The question for AgNO2 (Imm2) is at which strain along [100] under uniaxial stress its volume per atom reaches 13.51 Å³, within 0.01 Å³. I am answering it with rev-vdW-DF2 calculations in VASP. For this question I am limited to the settings -1.2, 0, +1.2 and +2.4 %, and I cannot place runs between them.

At -1.2 % I get 13.34 Å³.
The value so far was too low. Since stretching a crystal usually gives it more volume, I moved to 0 %, on the side this points to, and obtained 13.42 Å³.
The linear estimate from the last two runs is about +1.3 %. At +1.2 %, the nearest setting I can use, the result is 13.51 Å³.
Since this is within the tolerance, no further runs were needed.